Tuning the lattice parameter b of WMoO4 (single layer) through the share of O replaced by S

The aim of this part of the work was to locate the share of O replaced by S for which the lattice parameter b of WMoO4 (single layer) equals 5.5633 Å within a tolerance of 0.0300 Å. The calculations were carried out with revPBE in SIESTA 5.4.2. Since runs are possible only at 0, 25, 50, 75 and 100 %, the answer is restricted to these values.

Starting at 25 %, we obtain 5.0357 Å. With the value below the target and only one run available, we probed the dependence with a calculation at 75 %, which gives 5.3602 Å. The direction of the last step was correct, but its size was insufficient. A run further along, at 100 %, gives 5.5605 Å. The result is thus within the tolerance, and the search concluded after three runs in total.

A complete record of the runs discussed above is given in the table that follows, in the order of their execution.

| share replaced (%) | b (Å) |
|---|---|
| 25 | 5.0357 |
| 75 | 5.3602 |
| 100 | 5.5605 |